Which of 9 crystals that contain lanthanum has a formation energy of −2.5002 eV/atom, within 0.0900 eV/atom? The formation energy was calculated for one candidate at a time with PBE in VASP 6.6.1. Values of the mean nearest-neighbour distance from earlier calculations are available for all candidates and are shown in the table.

```
candidate   structure  mean nearest-neighbour distance (Å)
LaYMnO4          I4mm                               2.0800
LaNbO4          P-4m2                               2.1594
La5Pb3       P6_3/mcm                               3.3399
LaAl2SbO6          R3                               1.9865
Sr2LaTaAs4       C2/m                               2.8386
LaZn5          P6/mmm                               2.7445
La2Ir2I      P6_3/mmc                               2.9825
La2SnPbO6         R-3                               2.2069
LaInO3           Pnma                               2.2324
```

Earlier results for crystals that contain lanthanum show that those with a larger mean nearest-neighbour distance mostly have a higher formation energy. This tendency guides the choice of the next candidate.

The first candidate is LaNbO4, whose formation energy comes out as −2.8306 eV/atom.

As the result falls short of the target, the search moves to a larger mean nearest-neighbour distance. The next candidate, LaInO3 (2.2324 Å), yields −2.5235 eV/atom.

The result falls within the tolerance, so this crystal is the one that was looked for, and the search ends after two runs.